The aim here is to find the shear strain between [11-20] and [1-100] at which the minimum direct gap of AlGaIn2O6 (R3) reaches 2.247 eV, within 0.004 eV. This is done with calculations using PBEsol in VASP. It should be kept in mind that runs are possible only at 0, +1.5, +3 and +4.5 %.

Starting at +3 %, the calculated value is 2.217 eV. This is too low, and one run alone does not show which way to go, so a second run is made at 0 %. It gives 2.265 eV. Following a straight line through the last two points, the target should be reached at about +1.1 %. At +1.5 %, the closest setting available, the result is 2.245 eV. Since this lies within the tolerance, no further runs are needed.

All of these runs are collected in the following table, in the order they were carried out.

```
strain (%)  minimum direct gap (eV)
3                             2.217
0                             2.265
1.5                           2.245
```